Setting the maximum zone-centre phonon frequency without LO shift of BaB6 (Pm-3m) by means of biaxial strain in the (111) plane

At which biaxial strain in the (111) plane does the maximum zone-centre phonon frequency without LO shift of BaB6 (Pm-3m) come to 1194.15 cm⁻¹, within 6.00 cm⁻¹? The search answers this with PBEsol calculations in GPAW. Calculations are available only at -1.5, 0, +1.5 and +3 %.

A first calculation at 0 % yields 1156.26 cm⁻¹. This is below the target. A second point is needed to see the trend. At +1.5 % the value is 1118.75 cm⁻¹.

The straight line through the last two points gives -1.5 %. The nearest possible setting is -1.5 %. There the value is 1191.54 cm⁻¹. The result matches the target of 1194.15 cm⁻¹ within the tolerance. No further run is needed.